The task is to find the pressure at which Mg5ZnO6 (P31m) has a volume per atom of 10.15 Å³, to within 0.10 Å³. The calculations use PBEsol in VASP 6.6.1. Calculations are available only at the following settings: 0, 5, 10, 15 and 20 GPa.

At 0 GPa, the starting point, the result is 11.86 Å³. Because pressure lowers the volume per atom, a result that is too high tells us which side to search on. The next run uses 10 GPa and gives 10.41 Å³. The direction was right but the step too short. A run further on, at 15 GPa, gives 10.14 Å³. This is close enough to 10.15 Å³ to stop, after three runs in total.

Each run mentioned above appears in the table below, listed in the order of execution.

| pressure (GPa) | volume per atom (Å³) |
|---|---|
| 0 | 11.86 |
| 10 | 10.41 |
| 15 | 10.14 |